Matching a wanted ionisation energy within a set of films that contain arsenic

Which of 12 films that contain arsenic has an ionisation energy of 4.938 eV, within 0.040 eV? The ionisation energy is calculated for one candidate at a time, with r2SCAN in VASP 6.6.1. All structures come from an earlier relaxation with PBEsol.

Earlier calculations report the band gap for all candidates. The values are collected in the following table.

| candidate | crystal structure | film | band gap (eV) |
|---|---|---|---|
| GaInAsP(11-20) | P3m1 | 8.1 Å | 1.78 |
| Sb2AsS2(110) | C2/m | 11.0 Å | 0.47 |
| ZnGeAs2(11-20) | R3m | 8.0 Å | 0.38 |
| Ga2AsP(010) | Cm | 5.9 Å | 1.18 |
| GaInBiAs(11-20) | R3m | 6.6 Å | 0.26 |
| GaInSbAs(11-20) | P3m1 | 6.4 Å | 0.55 |
| Al4SbAs2P(11-20) | R3m | 8.1 Å | 1.15 |
| Rh4SbAs3Te4(001) | – | 12 Å, Sb at the surface | 0.31 |
| AlBAs2(11-20) | R3m | 5.5 Å | 0.60 |
| In3SbAs2(11-20) | P3m1 | 8.8 Å | 1.08 |
| Al4InAs2P3(100) | Imm2 | 6.0 Å | 0.49 |
| Al2SbAs(110) | – | 8 Å, Sb at the surface | 0.74 |

Earlier results for films that contain arsenic show a trend. Those with a larger band gap mostly have a higher ionisation energy. We use this to guide the choice.

The search begins with Sb2AsS2(110). Its ionisation energy is 5.214 eV.

Since the value is too high, we move to a smaller band gap. The candidate is Rh4SbAs3Te4(001) (0.31 eV), which gives 4.916 eV.

This is the crystal we were looking for. No more candidates are needed.